# Dependence of the strain normal to the plane of PdIr2 (I4/mmm) on biaxial strain in the (001) plane

A search was made for the biaxial strain in the (001) plane that brought the strain normal to the plane of PdIr2 (I4/mmm) to -0.91 %, within 0.20 %, using calculations with PET-OMat-S in UPET 0.3.1. Runs were possible only at the following settings: -1.6, -0.8, +0.8 and +1.6 %.

At -1.6 %, the initial calculation yielded 1.68 %. The current value was too high, and because a crystal that is stretched in a plane usually gets thinner across it, the search turned to the side this implied. At +0.8 % the result was -0.86 %. This met the target of -0.91 % within the tolerance, and no further runs were made.